### Adjustment of strain along [110] under uniaxial stress to a target uniaxial stress in La2PbS4 (I-42d)

The target is a uniaxial stress of −1.667 GPa for La2PbS4 (I-42d), with a tolerance of 0.100 GPa. The strain along [110] under uniaxial stress is varied between runs, each calculated with PBE in VASP. At settings other than -3, -1.5, +1.5 and +3 %, no runs could be done.

A first run is made at +1.5 %. It gives 0.589 GPa. The current result is too high, and more stretching needs more tensile stress. This fixes the side on which the next setting is chosen. At −1.5 % the calculation gives −0.796 GPa. A straight line through the last two runs reaches the target at about −3.4 %. The nearest available setting is −3 %, which gives −1.600 GPa. Since this value satisfies the tolerance, the search terminates after three runs.